This search varies the biaxial strain in the (0001) plane for Li2SbOF5 (P3_1). The target in-plane stress is −1.4 GPa, within 0.1 GPa. Each run is a calculation with MACE-MPA-0 in MACE 0.3.16. Only the settings -1.6, -0.8, +0.8 and +1.6 % can be computed.

The search starts at +1.6 %. The result is 1.1 GPa. Result so far: too high. From physics, more stretching needs more tensile stress. The search therefore continues with +0.8 %, which gives 0.6 GPa. From the last two runs, a straight line puts the target at about −2.40 %. At −1.6 %, the closest setting, the run gives −1.4 GPa. This is within the tolerance. The search ends.